Selecting among films that contain oxygen a crystal with a chosen ionisation energy

This section shows how to search a set of 15 films that contain oxygen for an ionisation energy of 6.46 eV, within 0.10 eV. The ionisation energy of each candidate is calculated in turn with SCAN in VASP. Before these calculations were made, the structures were relaxed with PBEsol.

For each candidate, the band gap is known from earlier calculations and is shown below.

| candidate | crystal structure | film | band gap (eV) |
|---|---|---|---|
| Mg4ZnO5(100) | C2/m | 12.9 Å | 0.5 |
| TiO2(010) | P2_1/c | 4.9 Å | 3.3 |
| GaInO3(100) | C2/m | 19.0 Å | 2.3 |
| Bi2SO2(100) | I4/mmm | 7.6 Å | 1.8 |
| HfO2(010) | P2_1/c | 5.2 Å | 2.4 |
| Zr3Se2O4(001) | – | 8 Å, Se at the surface | 1.1 |
| Ti3SeO5(001) | – | 14 Å, Se at the surface | 1.9 |
| MnWO4(001) | P2/c | 10.0 Å | 1.5 |
| ScAl3O6(0001) | – | 9 Å, Sc at the surface | 2.2 |
| CsCNO(100) | Pnma | 11.7 Å | 5.0 |
| SiO2(100) | P4_12_12 | 7.5 Å | 6.3 |
| ZrO2(001) | – | 8 Å, O at the surface | 4.4 |
| LuVO4(001) | I4_1/a | 11.0 Å | 2.9 |
| TaAlSeO3(001) | – | 10 Å, Se at the surface | 1.4 |
| LiIO3(10-10) | P6_3 | 4.7 Å | 4.8 |

It helps to know a trend seen in earlier results for films that contain oxygen: a larger band gap usually comes with a higher ionisation energy. We rely on this trend when picking candidates.

1. For the first run we choose ScAl3O6(0001), and obtain 3.03 eV.
2. This is too low, so we next choose a crystal with a larger band gap: SiO2(100), whose band gap is 6.3 eV. It gives 8.46 eV.
3. The last two results define a straight line, which reaches the target at a band gap of approximately 4.8 eV. The remaining candidate nearest to this is LiIO3(10-10), with 4.8 eV, and it gives 6.53 eV.

This crystal therefore meets the target of 6.46 eV, and the search is complete. It took three runs.